The goal is a net spin moment per atom of 1.17 μB, within 0.06 μB. There are 11 films with (110) faces to choose from, and each is calculated with BLYP in SIESTA 5.4.2 only when needed. Before these calculations, the structures had been relaxed with another method, PBEsol.

The table below lists the density of states near the Fermi level of every candidate, taken from earlier calculations.

| candidate | crystal structure | film | DOS within 0.2 eV of the Fermi level (states/eV per atom) |
|---|---|---|---|
| FeNi2Pt(110) | Imma | 6.3 Å | 0.93 |
| TiCu2Au(110) | P4/mmm | 8.9 Å | 0.86 |
| CoNiPt2(110) | Pmmm | 4.3 Å | 1.52 |
| MnFe3NiPt(110) | P4mm | 3.6 Å | 1.13 |
| V2MnFe(110) | P4/mmm | 8.0 Å | 0.88 |
| FePd(110) | P4/mmm | 9.4 Å | 0.89 |
| TiFeSb(110) | half-Heusler | 6.2 Å | 0.81 |
| CoCuSi(110) | – | 8 Å, Cu at the surface | 0.76 |
| Fe3Si(110) | Fm-3m | 5.9 Å | 0.90 |
| FeCo2NiB2(110) | Fmm2 | 7.2 Å | 0.90 |
| MnCoNiPd(110) | Pmm2 | 8.5 Å | 0.93 |

The choice is guided by earlier results for films with (110) faces, where a larger net spin moment per atom is mostly found together with a higher density of states near the Fermi level.

First, CoCuSi(110) is calculated, giving 0.03 μB. Too low. A higher density of states near the Fermi level is needed, so MnFe3NiPt(110) (1.13 states/eV per atom) is next, giving 2.27 μB. The result is too high, so the search moves to a lower density of states near the Fermi level. For TiFeSb(110), with 0.81 states/eV per atom, the value is 0.33 μB. That is too low, so the next candidate should have a higher density of states near the Fermi level: FeNi2Pt(110), with 0.93 states/eV per atom. It gives 1.19 μB. This crystal matches the target of 1.17 μB within the tolerance, so it is the one we were looking for.